The aim of this part of the work was to locate the pressure for which the density of Sr2TaBiO6 (Pmm2) equals 7.15 g/cm³ within a tolerance of 0.03 g/cm³. The calculations were carried out with PBEsol in the unnamed plane-wave code. Since runs are possible only at 0, 2, 4 and 6 GPa, the answer is restricted to these values.

The search started from 0 GPa, which gives a value of 6.60 g/cm³. It is known that pressure raises the density. As the current result was too low, this pointed to 4 GPa as the next setting, and the run there gave 7.00 g/cm³.

From a linear estimate through the previous two runs, the target should lie at about 5.5 GPa. The closest setting that can be used is 6 GPa, and it gives 7.16 g/cm³. This is close enough to the target of 7.15 g/cm³ to fall within the tolerance, which ended the search.